## Finding the thickness of a film with (11-20) faces that gives HfVN2 (P-6m2) a chosen density of states near the Fermi level

Here the task is to find the thickness of a film with (11-20) faces that brings the density of states near the Fermi level of HfVN2 (P-6m2) to 0.698 states/eV per atom, with a tolerance of 0.010 states/eV per atom. The runs are done with PBE in CP2K. For the structures I relied on a prior relaxation with PBEsol, a separate method from the one behind these numbers. I can only run the calculation at 4.4, 5.9, 7.3 and 8.8 Å, so I will restrict the search to these settings.

I begin at 8.8 Å, which gives 0.529 states/eV per atom. My first run used a setting at one end of the range, and the value came out too low. That leaves settings on one side only, so I try 7.3 Å next, which gives 0.636 states/eV per atom. The last step went the right way but not far enough, so I go on to 5.9 Å. This gives 0.691 states/eV per atom. At 5.9 Å, with 0.691 states/eV per atom, the target of 0.698 states/eV per atom is met after three runs.